# How the thickness of a film with (110) faces must be set to reach the wanted work function in ZrHfC2 (P4/mmm)

Find the thickness of a film with (110) faces that brings the work function of ZrHfC2 (P4/mmm) to 4.151 eV within 0.040 eV. Calculations use PBE in CP2K 2026.2. Only 4.6, 7, 9.3 and 11.6 Å may be used as settings for the runs.

We start at 4.6 Å and obtain 3.114 eV.

Since the first run was already at an end of the range and came out too low, all remaining settings lie on one side. 7 Å is next and gives 3.913 eV.

The step was in the correct direction yet fell short, so we move further, to 9.3 Å, and obtain 4.140 eV.

This is within the tolerance of the target, so the search ends here.